Here we look for the pressure at which the minimum direct gap of Cs4Au6S5 (P31m) equals 2.305 eV, within 0.007 eV, based on PBEsol calculations in SIESTA 5.4.2. The crystal structures were relaxed with r2SCAN before these calculations. Runs are available only at the following settings: 0, 0.5, 1 and 2 GPa.

At 0 GPa, the starting point, the result is 2.353 eV. Since the first value, taken at one end of the available settings, was too high, the remaining candidates all lie on a single side. Next comes 0.5 GPa, and it gives 2.307 eV. This is close enough to 2.305 eV, so no further runs are needed.